Ir (fcc): vary pressure until the volume per atom is 13.942 Å³ (tolerance 0.020 Å³). Calculated with r2SCAN using GPAW. Runs are available only at 0, 4, 8 and 12 GPa.

First run at 0 GPa gives 14.252 Å³. Value so far is too high. Since pressure lowers the volume per atom, the next setting is 8 GPa, which gives 13.955 Å³. 8 GPa gives 13.955 Å³, which meets the target of 13.942 Å³. Two runs in total.